The question is which biaxial strain in the (11-20) plane brings the strain normal to the plane of Ni3Au3Sn2 (R-3m) to 2.155 %, within 0.200 %. Each run uses r2SCAN in the unnamed plane-wave code. Available settings for runs: -1.5, -0.75, +0.75 and +1.5 %, and none in between.

The first run, at +1.5 %, gives -2.210 %. The value so far is too low. Since a crystal that is stretched in a plane usually gets thinner across it, the next run uses -0.75 %, which gives 1.083 %. On a straight line through the last two points, the target lies at about -1.48 %. A run at the nearest setting, -1.5 %, gives 2.115 %. The result lies within tolerance, and the search is complete after three runs.